The share of O replaced by S at which the mean nearest-neighbour distance of LuYO3 (R32) reaches 2.2200 Å, within 0.0050 Å, is sought by calculations with PBE in CP2K. Only the settings 0, 16.7, 50, 83.3 and 100 % are available for runs.

A first run is made at 100 % and gives 2.6835 Å. 83.3 % was chosen next and gave 2.4818 Å. It was selected because the first run, made at an extreme setting, gave a value that was too high, which leaves only the settings on one side. A linear estimate from the last two runs places the target at about 62 %. The run is made at 50 %, the nearest available setting, and gives 2.2801 Å. Since the target was approached but not reached, the next run is made further on, at 0 %, giving 2.2205 Å. This is within the tolerance, and the search ends after four runs.